This search concerns BN (Fmm2) and its band gap. The target is 3.94 eV, with a tolerance of 0.01 eV. The setting to vary is the number of layers, and the runs use non-SCC DFTB+LJ in DFTB+. The geometries come from an earlier relaxation with rev-vdW-DF2, a separate method. Runs can be carried out at 1, 2, 3 and 4 layers and at no other settings.

The search starts at 4 layers. The result is 3.77 eV. The first run was made at a setting at one end of the range, and its value was too low, so only settings on one side remain. The next run therefore uses 2 layers, which gives 3.84 eV. The last step helped but did not go far enough. The next run, at 1 layer, goes further. It gives 3.94 eV. The result lies within the tolerance. The search took three runs in total.